# Search among crystals of space group Cmmm for a crystal with a given bulk modulus

I want to find, among 13 crystals of space group Cmmm, one with a bulk modulus of 134.9 GPa, within 3.0 GPa. I compute the candidates one after another with MACE-MPA-0 in MACE 0.3.16. From earlier calculations I already have the volume per atom for every candidate:

```
candidate   volume per atom (Å³)
CeNi4Sn                     15.6
SiGeO4                       8.9
NbGeO4                      11.1
CrW2O9                      14.9
TiTeO4                      12.6
CeNi4Ge                     14.3
Mg3GeO4                     10.8
MnNi5                       11.3
HfWSi4                      14.5
Lu2CoRu5B4                  12.8
TaAg                        17.5
CeNi4Pb                     16.2
Fe5Pt2Os                    13.3
```

Guide for the search: among crystals of space group Cmmm, earlier results show that a larger volume per atom mostly comes with a lower bulk modulus.

My first calculation is for HfWSi4. It gives 172.8 GPa.

With the result above the target, I go to a larger volume per atom and calculate TaAg (17.5 Å³). It gives 132.8 GPa.

With this crystal the target is met, and I end the search after two runs.